### Search among crystals that contain germanium for a given minimum direct gap

This entry seeks a crystal with a minimum direct gap of 4.741 eV, within 0.200 eV, among 13 crystals that contain germanium. Each candidate is calculated in turn with HSE06@PBE, using GPAW 26.7.0. The geometries were taken from an earlier relaxation with PBE. For all candidates the mean atomic mass is available in advance:

| candidate | structure | mean atomic mass (u) |
|---|---|---|
| Si3GeO8 | Cmmm | 23.74 |
| HfSi2GeO8 | R3m | 36.27 |
| K2Hg3Ge2S8 | C2 | 72.11 |
| ZnGeH6 | Imma | 18.01 |
| Si7GeSn2 | Cm | 50.66 |
| Ga2Ge2O7 | C2/c | 36.06 |
| SiGeSn2O8 | P2/m | 38.84 |
| GeSn5N8 | I-4 | 55.59 |
| MgCdGe2O6 | R3 | 37.80 |
| SiGe2SnO8 | C2 | 35.00 |
| Ge3SnO8 | C2/m | 38.72 |
| ZnGeAsP | I2_12_12_1 | 60.98 |
| SiGePbS6 | P2 | 55.59 |

Among crystals that contain germanium, a higher mean atomic mass has mostly gone with a smaller minimum direct gap in earlier results, and the choice is guided by this.

Starting with K2Hg3Ge2S8, one obtains 2.981 eV. The value lies below the target, so SiGePbS6, whose mean atomic mass of 55.59 u is lower, is calculated next, giving 1.004 eV. Contrary to the rule of thumb, SiGePbS6 lies further from the target, which shows that the mean atomic mass is not all that counts. With the result below the target, Si3GeO8 follows, having a mean atomic mass of 23.74 u, which is lower. Its result is 5.551 eV. Linear estimation from the last two results points to a mean atomic mass near 29.41 u. SiGe2SnO8, whose mean atomic mass is 35.00 u, is the closest left, and it gives 4.619 eV. With the target of 4.741 eV met within the tolerance, the search ends here, after four runs, with this crystal.